# Finding the right Young's modulus among crystals of three elements

Among 10 crystals of three elements, is there one whose Young's modulus comes to 178 GPa, within 3 GPa? The Young's modulus of each candidate is worked out in turn, using PBE+D4 in CP2K.

The mean nearest-neighbour distance of every candidate is known from earlier calculations and is listed here.

| candidate | mean nearest-neighbour distance (Å) |
|---|---|
| In2PN (Pmc2_1) | 2.2859 |
| Al2AsP (R3m) | 2.3863 |
| In3AsP2 (I-4m2) | 2.5796 |
| GaInSe2 (P-6m2) | 2.5641 |
| Ga2TeSe (P-6m2) | 2.5121 |
| Li4SeS (R-3m) | 2.4860 |
| CaCdI4 (P2/m) | 3.0407 |
| Al2SeS (P-6m2) | 2.3825 |
| In3AsP2 (Imm2) | 2.5725 |
| GaInN2 (P3m1) | 2.0071 |

The choice is guided by what earlier results show for crystals of three elements: those with a larger mean nearest-neighbour distance mostly have a lower Young's modulus.

The search opens with Al2AsP, and the result is 114 GPa. To bring the value up, the next choice has a smaller mean nearest-neighbour distance: GaInN2, at 2.0071 Å, giving 179 GPa. This is the crystal being sought, so the search ends here.